For Zn2SeS (R3m), a lattice parameter c of 19.3697 Å is wanted, within 0.0090 Å. The pressure that gives it is found from Stillinger-Weber calculations in LAMMPS. Only the settings 0, 1, 2 and 3 GPa are available for runs.

The first run is made at 3 GPa. It gives 19.1935 Å. 2 GPa is chosen next. The reason is that the current value is too low and pressure usually shortens the lattice parameters. The run at 2 GPa gives 19.2511 Å. By a linear estimate, about -0.1 GPa is needed. This is rounded to 0 GPa. There, 19.3749 Å is obtained. The target of 19.3697 Å is therefore reached within the tolerance. The search stops here.